Question: which biaxial strain in the (001) plane gives Ga2AsN (Cm) a mean nearest-neighbour distance of 2.139 Å, to within 0.001 Å? Runs with MACE 0.3.16 at the MACE-MPA-0 level settle it. No setting other than -1, -0.5, 0, +0.5 and +1 % can be run.

At 0 %, the starting value is 2.141 Å. The value so far is too high. Since stretching a crystal usually moves its atoms apart, the next setting is -1 %, which gives 2.136 Å. A linear estimate from the last two runs puts the target at about -0.40 %, so we run the closest setting, -0.5 %, and get 2.139 Å. That is within tolerance, so no further run is needed. The search took three runs.